**Dependence of the electron affinity of AlHO2 (Cmc2_1) on number of layers**

This section determines, by PBEsol+D3 calculations in GPAW, the number of layers that brings the electron affinity of AlHO2 (Cmc2_1) to 0.35 eV within 0.01 eV. Crystal structures were relaxed beforehand with r2SCAN+D3(BJ). Only the settings 1, 2, 3 and 5 layers can be computed.

The search begins at 2 layers, where the value obtained is 0.42 eV. Since the result lies above the target and one run fixes no direction, a further run is made at 3 layers. It yields 0.38 eV. The last step fell short of the target. A run further along, at 5 layers, yields 0.35 eV. The result lies within the tolerance, so the search ends here.